### Finding the pressure at which NaAuBr2 (R-3m) reaches a target mean nearest-neighbour distance

The question is at which pressure the mean nearest-neighbour distance of NaAuBr2 (R-3m) reaches 2.8734 Å, within 0.0020 Å. We answer it with WC calculations in SIESTA. The settings we can actually compute are 0, 0.5, 1 and 2 GPa, and no others.

At 0 GPa the result is 2.8948 Å.

The current value is too high, and pressure usually brings the atoms closer together. So the next run uses 0.5 GPa. The result is 2.8843 Å.

A straight line through the last two runs reaches the target at about 1.02 GPa. The nearest available setting is 1 GPa, and it gives 2.8745 Å.

That is within the tolerance, so the search stops here.